**Looking through crystals that contain cadmium for a suitable band gap**

The question here is which of 15 crystals that contain cadmium has a band gap of 0.5 eV, within 0.1 eV. The band gap is calculated one candidate at a time with PBE in GPAW 26.7.0. A separate method, PBEsol, was used to relax the crystal structures before these calculations were made.

For every candidate, the mean atomic mass is already available, as shown below.

| candidate | mean atomic mass (u) |
|---|---|
| Zn2Cd3Te2S3 (Cm) | 82 |
| ZnCd2HgS4 (P3m1) | 77 |
| Mg2Zn3CdSe6 (P3m1) | 69 |
| Tl2CdGeTe4 (I-42m) | 138 |
| CdTe (rock salt) | 120 |
| Cd3TeSeS (Cm) | 96 |
| Cd2SiO4 (Pbam) | 45 |
| CdPd2Pt (C2/m) | 130 |
| CdTe (I-4m2) | 120 |
| MgCdO2 (P-4m2) | 42 |
| HfZnCdSnO6 (R3) | 57 |
| ZnBe2Cd3S6 (P1) | 51 |
| Cd2TeSe (R3m) | 108 |
| ZnIn4CdO8 (F-43m) | 55 |
| Cd4Te3Se (P3m1) | 114 |

For crystals that contain cadmium, previous calculations suggest that a higher mean atomic mass usually goes together with a smaller value of the band gap. The search made use of this trend.

HfZnCdSnO6 is calculated first, with a result of 2.2 eV. The value is too high. The next choice is therefore Tl2CdGeTe4, which has a higher mean atomic mass of 138 u, and its result is 0.0 eV. Since the result is below the target, a crystal with a lower mean atomic mass is chosen next. This is Cd4Te3Se, whose mean atomic mass is 114 u, and it gives 0.4 eV. Since this lies within the tolerance, this crystal is the one being searched for.